The question is which thickness of a hydrogen-capped film with (11-20) faces brings the minimum direct gap of Si (P6_3/mmc) to 3.3 eV, within 0.1 eV. Calculations with PBE0@PBE in GPAW answer it. The calculations use structures relaxed earlier with PBEsol. The available settings are limited to 3.8, 7.7, 11.5 and 15.3 Å.

At 3.8 Å the result is 4.6 eV. Run one sat at the edge of the available settings and came out too high. With one side left to search, 7.7 Å is next. Result: 3.3 eV. The target was 3.3 eV. This result is within tolerance, and the search stops here.